**Finding the pressure that gives Ge3SnTe4 (Pmmm) the wanted lattice parameter c**

For Ge3SnTe4 (Pmmm), which pressure gives a lattice parameter c of 8.5437 Å within 0.0060 Å? Calculations with MACE-MPA-0 in MACE 0.3.16 answer this. The run grid is fixed at 0, 0.5, 1 and 2 GPa. Points between these settings cannot be run.

Run 1 at 0 GPa gives 8.6552 Å.

The value so far is too high. Since pressure usually shortens the lattice parameters, the next setting is 1 GPa. It gives 8.5963 Å.

By a straight line through the last two results, the target lies at about 1.89 GPa. Closest setting: 2 GPa. It gives 8.5415 Å.

The result is close enough to 8.5437 Å. The search ends here, after three runs.

The table gives every run described above, in order of execution.

```
pressure (GPa)   c (Å)
0               8.6552
1               8.5963
2               8.5415
```